The task is to find the biaxial strain in the (0001) plane that brings the Fermi velocity of Ag (P6_3/mmc) to 13.787 ×10⁵ m/s within 0.007 ×10⁵ m/s. To this end, calculations were performed with vdW-DF-cx in SIESTA 5.4.2. Calculations can be carried out only at the following settings: -1.2, 0, +1.2 and +2.4 %.

The initial run was made at 0 % and produced 13.886 ×10⁵ m/s. As the value is too high and the direction of the dependence is not yet known, a second run followed at −1.2 %, with the result 13.992 ×10⁵ m/s.

A straight line through the last two runs reaches the target at about +1.1 %. The nearest available setting is +1.2 %, which gave 13.803 ×10⁵ m/s. The last step went in the right direction but not far enough, so the next run was made further on, at +2.4 %. It gave 13.785 ×10⁵ m/s. The tolerance is met, and the search is accordingly closed.